Which of 9 point defects in crystals that contain bismuth has a defect formation energy of 1.880 eV, within 0.090 eV? Candidates were calculated one at a time with rev-vdW-DF2 in VASP 6.6.1. Values of the maximum shift of a host atom from earlier calculations are given below for all candidates.

```json
[
  {"candidate": "Ge2BiSbS5", "crystal structure": "R3m", "defect": "Sb-on-Bi antisite, cell of 36 atoms", "max. shift of a host atom (Å)": 0.15},
  {"candidate": "BiSCl", "crystal structure": "Pnma", "defect": "Bi vacancy, cell of 23 atoms", "max. shift of a host atom (Å)": 2.26},
  {"candidate": "Bi3TeSe2", "crystal structure": "P3m1", "defect": "Se-on-Bi antisite (site 6 of 6), cell of 36 atoms", "max. shift of a host atom (Å)": 0.12},
  {"candidate": "GeBi3SbTe7", "crystal structure": "P3m1", "defect": "Sb-on-Bi antisite (site 3 of 3), cell of 36 atoms", "max. shift of a host atom (Å)": 0.07},
  {"candidate": "BiI", "crystal structure": "C2/m", "defect": "I vacancy (site 1 of 2), cell of 23 atoms", "max. shift of a host atom (Å)": 0.48},
  {"candidate": "GeBiSbS4", "crystal structure": "R3m", "defect": "Bi-on-Ge antisite, cell of 28 atoms", "max. shift of a host atom (Å)": 0.12},
  {"candidate": "Bi3Sb3Se4S2", "crystal structure": "P3m1", "defect": "Se vacancy (site 1 of 4), cell of 35 atoms", "max. shift of a host atom (Å)": 0.38},
  {"candidate": "GeBiSbTe4", "crystal structure": "R3m", "defect": "Sb interstitial, cell of 29 atoms", "max. shift of a host atom (Å)": 0.96},
  {"candidate": "BiSb5Te9", "crystal structure": "P3m1", "defect": "Te vacancy (site 1 of 9), cell of 44 atoms", "max. shift of a host atom (Å)": 0.14}
]
```

Among point defects in crystals that contain bismuth, earlier results had shown that the defect formation energy was mostly higher where the maximum shift of a host atom was larger. The candidates were picked with this in mind. The calculation for the Sb-on-Bi antisite in Ge2BiSbS5, taken first, gave 0.148 eV. The value was below the target. A larger maximum shift of a host atom was needed, and the I vacancy in BiI, at 0.48 Å, gave 1.260 eV. Being too low, the result pointed to a larger maximum shift of a host atom. The Sb interstitial in GeBiSbTe4 (0.96 Å) was calculated next and gave 2.368 eV. Across three runs, the best result was 2.368 eV, obtained for the Sb interstitial in GeBiSbTe4. The results and the rule guiding the search indicated that the wanted crystal should have a maximum shift of a host atom between 0.48 Å and 0.96 Å. Since no untried candidate lay in that range, the search was ended there.